We want to find the thickness of a film with (010) faces at which FeCoNi (Imm2) has a mean nearest-neighbour distance of 2.3603 Å, give or take 0.0050 Å. To do so, we run calculations with SevenNet-0 in SevenNet. The calculations can only be carried out at a fixed set of settings, namely 3.5, 5.3, 7 and 8.8 Å.

A first calculation at 5.3 Å yields 2.4464 Å.

That is too high, and a single run does not show which way to move, so a second run is made at 7 Å. It gives 2.4496 Å.

Moving in that direction did not help, so we try 3.5 Å on the opposite side and obtain 2.3581 Å.

With this, the target of 2.3603 Å is met within the tolerance, and no further runs are needed.

A summary of all these runs, in the order in which they were made, is given in the table.

\begin{tabular}{lr}
\hline
thickness (Å) & mean nearest-neighbour distance (Å) \\
\hline
5.3 & 2.4464 \\
7 & 2.4496 \\
3.5 & 2.3581 \\
\hline
\end{tabular}